# Tuning the lattice parameter a of Mg2SeS (P3m1) by varying the pressure

The aim of this part was to find the pressure at which the lattice parameter a of Mg2SeS (P3m1) reached 4.14 Å, within 0.01 Å. To answer this, calculations were run with PBE in VASP. The only settings at which runs could be carried out were 0, 1, 2 and 4 GPa.

The search began at 2 GPa, with a result of 4.10 Å. At this point the value was too low. From physics, pressure usually shortens the lattice parameters. Following this, 1 GPa was run next and gave 4.12 Å. The last two runs, joined by a straight line, pointed to about 0.0 GPa. Since the nearest available setting was 0 GPa, the run was made there. It gave 4.15 Å. This result was close enough to the target of 4.14 Å, and the search was stopped after three runs.